A series of rSCAN calculations with VASP 6.6.1 was used to identify the strain along [100] under uniaxial stress at which the density of Sn4PbTe5 (I4/mmm) comes to 6.576 g/cm³, within 0.004 g/cm³. Calculations are available only at the following settings: 0, +1, +2 and +3 %.

At 0 %, the calculation gives 6.660 g/cm³. It is known that stretching a crystal usually lowers its density. As the value so far was too high, the search moved to +2 %, where the result was 6.604 g/cm³. The straight line through the last two points meets the target at roughly +3.0 %. We therefore ran +3 %, the nearest available setting, and obtained 6.577 g/cm³. This agrees with the target of 6.576 g/cm³ within the tolerance, and the search ends after three runs.

For reference, all calculations are collected below in the sequence in which they were carried out.

| strain (%) | density (g/cm³) |
|---|---|
| 0 | 6.660 |
| 2 | 6.604 |
| 3 | 6.577 |